At which strain along [100] under uniaxial stress does the mean nearest-neighbour distance of B2SbAs (Cm) come to 2.122 Å, within 0.001 Å? Calculations with PET-OMAD-S in UPET give the answer. Keep in mind that runs exist for 0, +1, +2 and +3 % only.

We start at 0 %, which gives 2.119 Å. We know that stretching a crystal usually moves its atoms apart. With the value too low, the next run uses +2 % and gives 2.125 Å. From a linear estimate based on the last two runs, the target should lie at about +1.0 %. Running at +1 %, the closest available setting, gives 2.122 Å. This meets the target within the tolerance. In total the search took three runs.